Finding the biaxial strain in the (10-10) plane that gives ZnS (P6_3mc) a chosen mean nearest-neighbour distance

We want to find the biaxial strain in the (10-10) plane at which ZnS (P6_3mc) has a mean nearest-neighbour distance of 2.3279 Å, give or take 0.0020 Å. To do so, we run calculations with PBEsol in GPAW. The calculations can only be carried out at a fixed set of settings, namely -2, -1, 0, +1 and +2 %.

We begin at 0 %, which gives 2.3183 Å. It is known that stretching a crystal usually moves its atoms apart. Because the result obtained so far is too low, the next run uses +2 %, and it yields 2.3268 Å. With this, the target of 2.3279 Å is met within the tolerance, and no further runs are needed.